## Which of the crystals that contain cobalt has the wanted Debye temperature?

Question: which of these 11 crystals that contain cobalt reaches a Debye temperature of 139.22 K, within 10.00 K? We answer it with PET-OMat-S in UPET, one candidate per run.

Each candidate has a known mean atomic mass. You find it in the following table.

```
candidate,mean atomic mass (u)
AlCoNiPt (Pmmm),85
ZnCo4Pb (P-6m2),85
CoAu4 (I4/m),169
VCo2 (CdI2 type),56
Co5PtSi3 (Amm2),64
FeCoPt2 (Pmmm),126
Co3Ni (C2/m),59
AlCoCu (Pmmm),50
Fe5CoNi4 (C2/m),57
Al2CoNi (P2_1),43
CoIrGe2 (P2_1),99
```

We use a trend from earlier results. In crystals that contain cobalt, a higher mean atomic mass usually comes with a lower Debye temperature.

The first candidate is Fe5CoNi4. The calculation gives 434.13 K. The result is too high. Next comes a crystal with a higher mean atomic mass. We take CoAu4 (169 u) and get 140.32 K. The search ends here, after two runs. This is the crystal we looked for.